The minimum direct gap of crystals that contain sulfur: a screening study

We search 16 crystals that contain sulfur for a crystal whose minimum direct gap is 2.0 eV to within 0.1 eV. Each candidate is calculated separately with G0W0@PBE, using VASP. The structures were not relaxed with the method used for these calculations. They come from an earlier relaxation with PBEsol. Each candidate is listed with its mean atomic mass, which is known beforehand.

<table>
<tr><th>candidate</th><th>mean atomic mass (u)</th></tr>
<tr><td>MgS (rock salt)</td><td>28.18</td></tr>
<tr><td>NbCu3S4 (P-43m)</td><td>51.47</td></tr>
<tr><td>KNbS3 (R3m)</td><td>45.64</td></tr>
<tr><td>Ga2Cu2SeS3 (C2)</td><td>55.21</td></tr>
<tr><td>Zn3CdS4 (P3m1)</td><td>54.60</td></tr>
<tr><td>MgHgS2 (P-4m2)</td><td>72.25</td></tr>
<tr><td>SiGeS4 (I-4)</td><td>38.16</td></tr>
<tr><td>ZnS (wurtzite)</td><td>48.72</td></tr>
<tr><td>Cd2PbSeS2 (P3m1)</td><td>95.85</td></tr>
<tr><td>LiGaS2 (P-3m1)</td><td>35.20</td></tr>
<tr><td>BeS (NiAs type)</td><td>20.54</td></tr>
<tr><td>LiScS2 (R-3m)</td><td>29.00</td></tr>
<tr><td>Ga2HgS4 (I-4)</td><td>66.90</td></tr>
<tr><td>Mg4TeS3 (P3m1)</td><td>40.12</td></tr>
<tr><td>CsLiS (P6_3/mmc)</td><td>57.30</td></tr>
<tr><td>ZnHgS2 (P6_3mc)</td><td>82.52</td></tr>
</table>

For crystals that contain sulfur, earlier results suggest that the minimum direct gap is mostly smaller where the mean atomic mass is higher. We use this as a guide.

1. The first candidate is NbCu3S4, and its minimum direct gap comes out as 2.9 eV.
2. The value is too high. Ga2HgS4, whose mean atomic mass is higher at 66.90 u, comes next and gives 2.7 eV.
3. This is too high, so we move to a crystal with a higher mean atomic mass: ZnHgS2, with 82.52 u. It gives 1.0 eV.
4. A linear estimate from the last two results places the target near a mean atomic mass of 73.33 u. The nearest remaining candidate is MgHgS2 (72.25 u), which yields 2.0 eV.

This crystal therefore meets the target of 2.0 eV, and the search is complete.